The goal is the pressure that brings the volume per atom of TaNbO5 (I4mm) to 17.95 Å³, within 0.05 Å³. We calculate with PBEsol in CP2K. A run is possible at 0, 2, 4, 6 and 8 GPa, and at no setting in between or beyond.

A first run at 0 GPa returns 18.70 Å³. Because the value is too high and pressure lowers the volume per atom, the search chooses 4 GPa next. That run returns 18.20 Å³.

A linear estimate from the last two runs puts the target near 6.0 GPa. We run at 6 GPa, the closest setting available, and obtain 17.97 Å³. With this result inside the tolerance, the search is complete.